**Search among crystals with the half-Heusler structure for a given maximum zone-centre phonon frequency without LO shift**

Question: which of the 14 crystals with the half-Heusler structure has a maximum zone-centre phonon frequency without LO shift of 259 cm⁻¹, within 10 cm⁻¹? The maximum zone-centre phonon frequency without LO shift is calculated with PBEsol in CP2K 2026.2, one candidate at a time. For each candidate, the volume per atom is already available from earlier calculations:

```
candidate  volume per atom (Å³)
ZnHgAs                    22.22
CaAuSb                    25.59
ZrNiSn                    19.09
CaAuP                     21.56
InAuSn                    24.50
MnCoSb                    16.16
NbCoSi                    14.56
VFeP                      12.39
CoMoSi                    13.93
TiCoAs                    14.31
BaIBr                     42.93
CaAuAs                    22.99
TiPdGe                    17.24
PtMoSi                    17.03
```

Trend for crystals with the half-Heusler structure from earlier results: larger volume per atom, mostly lower maximum zone-centre phonon frequency without LO shift. The candidates are chosen accordingly. Starting with TiCoAs, the maximum zone-centre phonon frequency without LO shift comes out as 293 cm⁻¹. Above the target, so the choice moves to a larger volume per atom. TiPdGe (17.24 Å³) gives 248 cm⁻¹. Estimate (straight line, last two results): volume per atom of 16.52 Å³. Remaining candidate closest to it: MnCoSb, 16.16 Å³. Result: 256 cm⁻¹. This meets the target of 259 cm⁻¹, so the search ends with this crystal.